Search for a given volume per atom among crystals that contain gallium

Calculations with PET-OMat-S in UPET, done one candidate at a time, are used to find which of 9 crystals that contain gallium has a volume per atom of 14.8 Å³ within 0.6 Å³.

Below, the candidates appear with their mean atomic mass, which is known in advance.

| candidate | structure | mean atomic mass (u) |
|---|---|---|
| Ga3BP4 | P-43m | 42.98 |
| Al2GaIn2Sb5 | R3m | 96.21 |
| Al4Ga4P3N5 | Pm | 34.36 |
| LiGaSeS | Pmn2_1 | 46.92 |
| TiGa2Ag | I-4m2 | 73.80 |
| Ga5InSb5P | Pmm2 | 91.93 |
| MgScGaC2 | P-4m2 | 32.60 |
| Ga4InSb4P | R3m | 91.17 |
| GaB3Sb4 | Amm2 | 73.65 |

In earlier results for crystals that contain gallium, crystals whose mean atomic mass is higher mostly had a larger volume per atom. The search follows this rule within the family.

For TiGa2Ag, the first candidate, the calculation gives 16.8 Å³.

Too high a value calls for a lower mean atomic mass. The candidate GaB3Sb4, with 73.65 u, is calculated next and gives 21.1 Å³.

The result for GaB3Sb4 moved away from the target, against the rule of thumb, so the mean atomic mass is not all that counts. With the result too high, LiGaSeS is chosen for its lower mean atomic mass of 46.92 u. It returns 22.3 Å³.

With LiGaSeS, the result moves the wrong way, which shows that mean atomic mass alone does not decide the outcome. Since the result exceeds the target, MgScGaC2 follows, its mean atomic mass being lower at 32.60 u. The result is 14.8 Å³.

This is the crystal the search was looking for, found after four runs.